The volume per atom of ScAgSe2 (P-3m1) was calculated with VASP 6.6.1 at the PBEsol level for several values of the biaxial strain in the (0001) plane, until a value of 20.991 Å³ was reached within 0.030 Å³. The search is limited to the values -0.75, 0, +0.75 and +1.5 %, at which calculations can be performed.

A first run at 0 % gave 20.809 Å³. The value obtained so far was too low. Since stretching a crystal usually gives it more volume, the search moved to +1.5 %, which gave 21.151 Å³. A linear estimate based on the last two results places the target near +0.80 %. The closest available setting is +0.75 %, at which 20.979 Å³ was obtained. The deviation from the target of 20.991 Å³ is smaller than the tolerance, and the search was stopped at this point.

All runs described above are listed in the following table in the order in which they were performed.

```
strain (%),volume per atom (Å³)
0,20.809
1.5,21.151
0.75,20.979
```